This example asks at which pressure the volume per atom of Ta5NbRu6 (C2/m) equals 15.30 Å³, to within 0.02 Å³. We answer it by calculations in CP2K 2026.2 with PBEsol. Calculations are available only at the following settings: 0, 2, 4 and 6 GPa.

A first run at 0 GPa yields 15.53 Å³. The value so far is too high. Since pressure lowers the volume per atom, the next setting should lie on the side this indicates, so we try 4 GPa. It gives 15.30 Å³. That is close enough to 15.30 Å³, and the search stops after two runs.